We looked for the shear strain ε_xz at which Os (hcp) has a shortest interatomic distance of 2.681 Å, to within 0.002 Å, using PBE in the unnamed plane-wave code. Only the settings 0, +0.29, +0.57, +0.86, +1.14, +1.43, +1.71 and +2 % were available for the runs.

At 0 %, the first calculation gave 2.693 Å. After the first run at the end of the range gave too high a value, the only settings left were on one side of it. We ran +1.14 % next. The result was 2.668 Å.

Following a straight line through the last two points, the target should be reached near +0.55 %. We used +0.57 %, the nearest available setting, and obtained 2.681 Å. It lay within the tolerance, and the search stopped there.